At which share of Si replaced by Ge does the formation energy of SiO2 (P4_32_12) come to -2.59 eV/atom, within 0.06 eV/atom? This is answered by PBEsol calculations carried out in the unnamed code. The settings available for runs are limited to 0, 25, 50, 75 and 100 %.

The calculation at 100 % yields -1.65 eV/atom. A result above the target was obtained at the very first setting, which lay at one end of the range. Only one direction was therefore left open, and 75 % was run next, giving -1.95 eV/atom. From a straight line through the last two results, the target is expected at about 22 %. The run at 25 %, the nearest possible, gives -2.55 eV/atom. This is within the tolerance, and the search ends.